**Searching crystals of four elements for a target minimum direct gap**

Among 16 crystals of four elements, we look for a minimum direct gap of 2.62 eV within 0.09 eV. Candidates are run one after another with rev-vdW-DF2 in CP2K.

From earlier calculations, the mean nearest-neighbour distance of every candidate is already known:

| candidate | structure | mean nearest-neighbour distance (Å) |
|---|---|---|
| K2Pb2SbP | P3m1 | 3.064 |
| WMoTe3S | Pmc2_1 | 2.595 |
| SrSiS2F2 | Pmn2_1 | 2.020 |
| Hf2PtSe2S4 | P-3m1 | 2.526 |
| Li5PS4Cl2 | Amm2 | 2.234 |
| W4TeSe4S3 | P3m1 | 2.518 |
| AgCSN | R3m | 1.551 |
| Sr2TaAlO6 | Fm-3m | 2.100 |
| AlB3P2N2 | Cm | 1.755 |
| ScZn2Se3F | P-6m2 | 2.525 |
| WMoSe2S2 | R3m | 2.463 |
| HgAsI2N | Amm2 | 2.309 |
| Cs2AlCuCl6 | Fm-3m | 2.640 |
| ScGe2SbS5 | P3m1 | 2.638 |
| WMoTe3S | P3m1 | 2.654 |
| AlGaCdS4 | I-4 | 2.319 |

Guiding the search is a trend seen earlier in crystals of four elements, whose members with a larger mean nearest-neighbour distance mostly show a smaller minimum direct gap.

First up is Sr2TaAlO6: 3.72 eV. The value lies above the target. Next is W4TeSe4S3, whose mean nearest-neighbour distance of 2.518 Å is larger, and it gives 0.59 eV. The linear estimate from the last two results is a mean nearest-neighbour distance of about 2.247 Å. Li5PS4Cl2, with 2.234 Å, is nearest among those left and gives 2.63 eV. The search is therefore over: this crystal meets 2.62 eV.